Goal: among 8 crystals of space group R-3c, find one with a band gap of 3.13 eV (tolerance 0.10 eV). Each candidate is calculated separately in VASP at the MS2 level. Before these calculations, all structures had been relaxed using PBEsol.

Candidates with their known mean atomic mass:

| candidate | mean atomic mass (u) |
|---|---|
| ZnCO3 | 25 |
| CaCO3 | 20 |
| MgCO3 | 17 |
| Sc2O3 | 28 |
| CdCO3 | 34 |
| Ga2O3 | 37 |
| MnCO3 | 23 |
| NiCO3 | 24 |

For crystals of space group R-3c, earlier results link a higher mean atomic mass with a smaller band gap in most cases. Candidates are picked with this in mind.

Starting with MgCO3, the band gap comes out at 5.60 eV.

To bring the value down, CdCO3 is chosen (mean atomic mass 34 u, higher). Result: 3.20 eV.

It meets the target of 3.13 eV. This is the crystal sought.